The aim is to find the strain along [0001] under uniaxial stress at which Mg5ZnTe6 (P-31m) has a minimum direct gap of 0.58 eV, to within 0.01 eV. Calculations use HSE06 in the unnamed plane-wave code. The available settings are -2, -1, 0, +1 and +2 %. No other settings can be run.

First run: 0 %, giving 0.52 eV.

This is too low. One run does not show which way to go, so a second run is made at +1 %. It gives 0.58 eV. The result meets the target of 0.58 eV within the tolerance. The search ends after two runs.